This entry searches for the biaxial strain in the (001) plane at which the mean nearest-neighbour distance of Nb4AsP3 (Cm) is 2.5286 Å, allowing 0.0010 Å. LDA calculations in the unnamed plane-wave code supply the values. The calculations can be set up at 0, +1, +2 and +3 %, and at no other settings.

At 0 % the result is 2.5159 Å.

So far the result is too low. It is known that stretching a crystal usually moves its atoms apart. That points to +1 % as the next setting, and it gives 2.5259 Å.

The direction was right, the step too short. At +2 % the value is 2.5326 Å.

No setting reaches the target of 2.5286 Å within the tolerance. The neighbouring settings +1 % and +2 % give results on either side of it, but neither is close enough. The closest is +1 %, with 2.5259 Å. A straight line between the two results reaches the target at about +1.4 %.